The aim of this numerical experiment is to find the biaxial strain in the (0001) plane at which the mean nearest-neighbour distance of GeC (P6_3mc) reaches 1.9630 Å, within 0.0020 Å, using SCAN calculations in GPAW. Runs are available at -2, -1, 0, +1 and +2 % and at no other setting.

The first run, at 0 %, gives 1.9788 Å. As the current result is too high and stretching a crystal usually moves its atoms apart, the search continues on the side this indicates, with -1 %. That run gives 1.9644 Å. At -1 % the result of 1.9644 Å satisfies the target of 1.9630 Å, and no further runs are needed. In total, two runs were made.